Finding the biaxial strain in the (0001) plane that gives Cu (hcp) a chosen strain normal to the plane

Let me now determine at which biaxial strain in the (0001) plane the strain normal to the plane of Cu (hcp) equals 0.73 % to within 0.20 %. I calculate it with SevenNet-0, running SevenNet 0.13.0. Keep in mind that the only settings I am able to compute are -1.6, -0.8, +0.8 and +1.6 %.

My first calculation is at +0.8 %. It gives -0.76 %.

Since the value is too low and a crystal that is stretched in a plane usually gets thinner across it, I shift to -0.8 %. The result there is 0.78 %.

This is close enough to the target of 0.73 %, and the search ends after two runs.